# Locating a required defect formation energy among point defects in crystals that contain magnesium

This search aims to identify, among 15 point defects in crystals that contain magnesium, one whose defect formation energy equals 2.55 eV within 0.30 eV. The defect formation energy of each candidate is computed individually with PBEsol in Quantum ESPRESSO. The outward shift of the neighbours of each candidate is known from earlier calculations and is listed below.

```
candidate   crystal structure                                                     defect  mean outward shift of neighbours (Å)
MgZnSi2O6                  R3                               Mg vacancy, cell of 39 atoms                                  0.06
Mg2SiGeO6                  R3                 Mg vacancy (site 1 of 2), cell of 39 atoms                                  0.08
MgMnTe2                  P3m1                 Te vacancy (site 6 of 6), cell of 35 atoms                                 -0.53
Mg2Ge            antifluorite                        Ge-on-Mg antisite, cell of 24 atoms                                  0.00
MgZnO2                  P-6m2                        Zn-on-Mg antisite, cell of 32 atoms                                  0.02
MgZn2Cd3O6               P3m1                  O vacancy (site 3 of 6), cell of 35 atoms                                 -0.26
MgAlGaO4                 Imma  O vacancy (next to 2 Al, 1 Ga and 1 Mg), cell of 27 atoms                                 -0.05
MgCdHgTe3                Imm2       Te vacancy (next to 2 Cd and 2 Mg), cell of 29 atoms                                 -0.18
MgTiAlInN4               P3m1  N vacancy (next to 1 Al, 1 In and 3 Mg), cell of 31 atoms                                  0.05
Mg2Au3                  P-3m1                               Mg vacancy, cell of 29 atoms                                 -0.06
Mg6SO5                   P2/m                  O vacancy (site 2 of 3), cell of 23 atoms                                  0.02
Mg3ZnO4                 Pm-3m                               Mg vacancy, cell of 31 atoms                                  0.11
MgSiO3                   C2/m                        Mg-on-Si antisite, cell of 30 atoms                                  0.30
MgZnSn2O6                  R3                        Sn-on-Mg antisite, cell of 40 atoms                                  0.10
Ba2Mg                  I4/mcm                               Ba vacancy, cell of 23 atoms                                 -0.05
```

For point defects in crystals that contain magnesium, the defect formation energy is mostly higher where the outward shift of the neighbours is larger, according to earlier results. This relation informs the selection.

The first crystal taken up is the Mg vacancy in Mg2SiGeO6, and its defect formation energy is found to be 8.68 eV. The result lies above the target. Moving to a smaller outward shift of the neighbours, the next candidate is the O vacancy in MgZn2Cd3O6 (-0.26 Å), which gives 2.16 eV. A straight line through the last two results puts the target at an outward shift of the neighbours of about -0.24 Å. Of the remaining candidates, the Te vacancy in MgCdHgTe3 comes closest (-0.18 Å), and it gives 2.66 eV. With this result inside the tolerance, the search identifies this crystal as the one sought.